The question is which of 15 crystals that contain antimony reaches a mean nearest-neighbour distance of 2.56 Å to within 0.02 Å. Candidates are calculated one after another with PET-OMat-S in UPET 0.3.1. Below is the known mean atomic mass of every candidate.

```json
[
  {"candidate": "Mn2CoAgSb2", "structure": "R3m", "mean atomic mass (u)": 87},
  {"candidate": "Al5GaSbP5", "structure": "Cm", "mean atomic mass (u)": 40},
  {"candidate": "Ga3InSbP3", "structure": "Pmm2", "mean atomic mass (u)": 67},
  {"candidate": "Al2GaIn2Sb5", "structure": "Cm", "mean atomic mass (u)": 96},
  {"candidate": "InAlSb2", "structure": "Ima2", "mean atomic mass (u)": 96},
  {"candidate": "Al3Sb3As5P", "structure": "P3m1", "mean atomic mass (u)": 71},
  {"candidate": "Ga2BiSb", "structure": "R3m", "mean atomic mass (u)": 118},
  {"candidate": "Ga2In2BiSbAs2", "structure": "Pm", "mean atomic mass (u)": 106},
  {"candidate": "Al2Ga2SbAs3", "structure": "Cmm2", "mean atomic mass (u)": 67},
  {"candidate": "In3Sb2As", "structure": "Imm2", "mean atomic mass (u)": 110},
  {"candidate": "MgScBiSb", "structure": "P4/nmm", "mean atomic mass (u)": 100},
  {"candidate": "SrMg2BiSb", "structure": "P3m1", "mean atomic mass (u)": 93},
  {"candidate": "MnCdSb2", "structure": "P4/nmm", "mean atomic mass (u)": 103},
  {"candidate": "Ga6InSb4As3", "structure": "R3m", "mean atomic mass (u)": 89},
  {"candidate": "AlGa7Sb8", "structure": "P-4m2", "mean atomic mass (u)": 93}
]
```

For crystals that contain antimony, previous results show that the mean nearest-neighbour distance is mostly larger where the mean atomic mass is higher. The next candidate is chosen with this in mind. First to be calculated is SrMg2BiSb, with 3.03 Å. Above target. Next: Al5GaSbP5, lower mean atomic mass (40 u). Result: 2.40 Å. Since the value lies below the target, Ga3InSbP3 is chosen for its higher mean atomic mass of 67 u. Its result is 2.46 Å. Below target. Next: Al3Sb3As5P, higher mean atomic mass (71 u). Result: 2.54 Å. This is the crystal that was sought, and the search ends.